Among 11 crystals of three elements, we look for one with an elastic constant C33 of 414 GPa, within 10 GPa. Each candidate is calculated in turn with PET-OMAD-S in UPET.

Earlier calculations give the volume per atom of each candidate:

```
candidate  structure  volume per atom (Å³)
InAlSb2         P3m1                  31.7
MgZn2Se3       I-4m2                  23.6
AlIn2N3        P-3m1                  11.1
B5Sb2P3          R3m                  14.0
Ru4Si3Sn          R3                  13.9
In2Pt8Sb      P4/mmm                  16.8
Pt6SiGe2         P-6                  14.9
YSc2N3         P-3m1                  12.2
Zn6TeSe5          R3                  23.3
ZrHfN2          R-3m                  11.6
GaCuRu          I4mm                  12.9
```

Previous work on crystals of three elements shows that their volumes per atom and elastic constants C33 mostly move in opposite directions, which guides the selection.

1. We begin with ZrHfN2. Its elastic constant C33 comes out as 373 GPa.
2. Since the value falls short of the target, AlIn2N3 follows, with a smaller volume per atom of 11.1 Å³. It yields 410 GPa.

This result lies within the tolerance, which identifies the crystal being searched for.